Goal: a minimum direct gap of 0.6 eV, to within 0.1 eV. The candidates are 14 crystals that contain indium. GLLB-SC calculations in GPAW 26.7.0 are run for one at a time. The structures were relaxed beforehand with r2SCAN, a different method. The table lists the known mean atomic mass of each candidate:

| candidate | structure | mean atomic mass (u) |
|---|---|---|
| InCl | CsCl type | 75.1 |
| AlIn3N4 | C2/m | 53.4 |
| In2AsP | Pmn2_1 | 83.9 |
| YSc2InO6 | R3 | 39.0 |
| AlInB2N4 | Pm | 27.4 |
| Ga2InP3 | P3m1 | 57.9 |
| Sc2AlInN4 | C2/m | 36.0 |
| AlIn2Sb3 | Imm2 | 103.7 |
| AlInAs2 | P3m1 | 72.9 |
| Ga2InAs2P | Imm2 | 72.5 |
| Al3InAs2P2 | Pmm2 | 50.9 |
| InAlSb2 | I-42d | 96.3 |
| Al3Ga2InN6 | Cm | 34.9 |
| GaIn3P4 | Amm2 | 67.3 |

Among crystals that contain indium, a higher mean atomic mass mostly goes with a smaller minimum direct gap. Earlier results show this. We use it to pick the next candidate.

For YSc2InO6, the first candidate, the calculation gives 6.5 eV. Too high. We move to a higher mean atomic mass and pick AlIn2Sb3 (103.7 u). The result is 0.6 eV. Close enough. This is the crystal with a result near 0.6 eV, and no more candidates are needed.